## Finding the share of Ir replaced by Rh that gives Ir (fcc) a target volume per atom

To find the share of Ir replaced by Rh that brings the volume per atom of Ir (fcc) to 13.870 Å³ (within 0.030 Å³), I ran a series of r2SCAN calculations with VASP. For this one, runs can be done at 0, 25, 50, 75 and 100 % and nowhere in between.

A first calculation at 100 % comes out at 13.771 Å³.

Since the opening run sat at an extreme of the available settings and fell short, there is only one direction left to go. The next choice is therefore 75 %, which gives 13.888 Å³.

The result is within the tolerance around the target, which ends the search after two runs.